Calculations with HSE06 in the unnamed plane-wave code were run on one candidate at a time to find which of 11 crystals of space group R-3 had a density of 5.2 g/cm³, within 0.1 g/cm³. Values of mean atomic mass, available in advance for all candidates, are listed here.

| candidate | mean atomic mass (u) |
|---|---|
| La2MgHfO6 | 57.66 |
| CaPbO3 | 59.05 |
| ZnSnO3 | 46.42 |
| ZnGeSe3 | 74.98 |
| MgZrF6 | 28.69 |
| TiZnO3 | 32.25 |
| Y2CdSiO6 | 41.43 |
| Ca2ScBiO6 | 43.01 |
| La2MgMnO6 | 45.31 |
| MnCoF6 | 28.48 |
| BaTiO3 | 46.64 |

For crystals of space group R-3, earlier results indicated that density mostly rose with mean atomic mass, with a higher mean atomic mass giving a higher density. Candidates were chosen accordingly.

Starting with La2MgMnO6, the result was 6.5 g/cm³.

The result was above the target, so the next candidate had a lower mean atomic mass. This was TiZnO3 (32.25 u), which gave 5.2 g/cm³.

The tolerance was met with this crystal, and the search ended.